## Identification of a crystal with a prescribed minimum direct gap among crystals that contain aluminium

Which of 10 crystals that contain aluminium has a minimum direct gap of 1.953 eV, within 0.200 eV, is examined here with G0W0@PBE in VASP 6.6.1, the minimum direct gap being calculated for one candidate at a time. The calculations were carried out on structures that had already been relaxed with LDA.

Known values of the mean atomic mass for the candidates are collected in the following table.

```
candidate    structure  mean atomic mass (u)
ScAlN2            P3m1                    25
AlAs       zinc blende                    51
Al2InAs3         I-4m2                    66
YScAl2N4          P2/m                    30
ScAlO3             R32                    24
LaYAl2O6           R32                    38
ScAlInN3          P3m1                    38
Al3GaSb4         P-4m2                    80
AlIn3As4            Cm                    84
Sc2AlInN4         P2/m                    36
```

Among crystals that contain aluminium, a higher mean atomic mass has been found in earlier results to go mostly with a smaller minimum direct gap, and the selection was guided accordingly. For ScAlO3, the first crystal calculated, the minimum direct gap comes out as 7.223 eV. The value is too high, and Al3GaSb4, having a higher mean atomic mass of 80 u, is therefore examined. It gives 1.519 eV. The value is too low, and Al2InAs3, having a lower mean atomic mass of 66 u, is therefore examined. It gives 2.028 eV. This crystal is therefore the one that was sought, and the search was concluded after three runs.